The aim is to find the thickness of a film with (001) faces at which Ta3N5 (Cmcm) reaches a band gap of 3.037 eV, to within 0.004 eV. We use PBE0@PBE calculations, run in GPAW. The geometries come from an earlier relaxation with PBE. The settings we can compute are limited to 5.2, 10.3, 15.5 and 20.7 Å.

The first run, at 5.2 Å, gives 2.515 eV. A first run at the outermost setting gave a value that was too low. The only way to go from there is toward the other end, so we tried 10.3 Å next and got 3.027 eV.

The last step went the right way but not far enough, so we go further, to 20.7 Å. That gives 3.052 eV. The results at 10.3 Å and 20.7 Å bracket the target. We pick 15.5 Å, between the two, and get 3.038 eV. That falls within the tolerance, which finishes the search after four runs.